We search 14 crystals that contain tantalum for a formation energy of −0.828 eV/atom, within 0.100 eV/atom, calculating one candidate after another with PBEsol as implemented in Quantum ESPRESSO. Below we list the mean atomic mass, which is already available for all candidates.

| candidate | structure | mean atomic mass (u) |
|---|---|---|
| TaNb5As2P4 | Imm2 | 76.6 |
| Hf2Ta3O10 | C2/m | 70.7 |
| ScTaO4 | P2/c | 48.3 |
| ZrTa4W3C8 | R3m | 91.4 |
| BaSrTaAlO6 | F-43m | 52.9 |
| Ta6CN2 | P312 | 125.1 |
| TaNb7C4N4 | C2 | 58.5 |
| TaNbMnO6 | P4_2nm | 47.2 |
| TaNb2P3 | Imm2 | 76.6 |
| Ba2TaAlO6 | P4/mmm | 57.9 |
| TaNbCN | P31m | 75.0 |
| TaCo7 | P4/mmm | 74.2 |
| TaNb2VO10 | Cm | 41.3 |
| LaScTaNbO8 | P1 | 48.8 |

Among crystals that contain tantalum, earlier results indicate that the mean atomic mass and the formation energy tend to rise together. This is used to guide the choice. We begin with TaNb2VO10, whose formation energy comes out as −2.623 eV/atom. Since the result is below the target, the next candidate should have a higher mean atomic mass. We pick TaNbCN (75.0 u), which gives −0.832 eV/atom. This crystal fits the target of −0.828 eV/atom, which ends the search.